Screening point defects in crystals that contain nitrogen for a target substitution energy

Which of 13 point defects in crystals that contain nitrogen has a substitution energy of −3.4 eV, to within 0.3 eV? To answer this, candidates are calculated one after another with MACE-MPA-0, using MACE. Earlier calculations provide the change in volume per atom for every candidate, as set out in the following table.

```
candidate  crystal structure                      defect  change in volume (%)
VMoN2                  P-6m2  Ru-doped, cell of 32 atoms                 −0.46
CdSiN2                Pna2_1   P-doped, cell of 32 atoms                  3.98
Sc2AlInN4               C2/m  Pb-doped, cell of 32 atoms                  3.52
In4CN3                 Pm-3m   P-doped, cell of 32 atoms                  3.29
TaW2Mo2N5              P-6m2   V-doped, cell of 40 atoms                 −0.42
Ti4CN                  I-4m2   B-doped, cell of 30 atoms                  1.09
YSc2N3                 P-3m1   O-doped, cell of 24 atoms                 −0.69
Ca4GeN4               P2_1/c  Al-doped, cell of 36 atoms                  0.10
Ti2CN                 P4/mmm   W-doped, cell of 32 atoms                 −0.11
Zr4Al2CN               P-3m1   O-doped, cell of 32 atoms                 −0.59
Si3N4                 P6_3/m   S-doped, cell of 42 atoms                  2.83
AlIn5N6                 P3m1  Se-doped, cell of 36 atoms                  3.63
Zr3N2                   R-3c   C-doped, cell of 30 atoms                  0.55
```

Earlier results for point defects in crystals that contain nitrogen show that those with a larger change in volume per atom mostly have a higher substitution energy, and this guides the choice of candidates.

The first candidate is S-doped Si3N4, whose substitution energy comes out as 3.2 eV.

Because the result is too high, a candidate with a smaller change in volume per atom followed, namely O-doped YSc2N3 with −0.69 %. The calculated value is −3.4 eV.

As this agrees with the target of −3.4 eV, the crystal in question is the one sought, found after two runs.